Target: a density of 6.33 g/cm³ for YGa3O6 (R3), within 0.01 g/cm³. Setting varied: biaxial strain in the (0001) plane. Method: r2SCAN+D3(BJ)-ATM in the unnamed plane-wave code. For this question, the choice is limited to -3, -2, -1 and 0 %, since those are the only settings at which runs are possible.

A first calculation at 0 % returns 6.19 g/cm³. The current value is too low, and stretching a crystal usually lowers its density. This points to −2 % as the next setting. The run gives 6.34 g/cm³. This falls inside the tolerance, so no further runs are needed. In total the search took two runs. An interpolation between the runs places an exact 6.33 g/cm³ at about −1.87 %.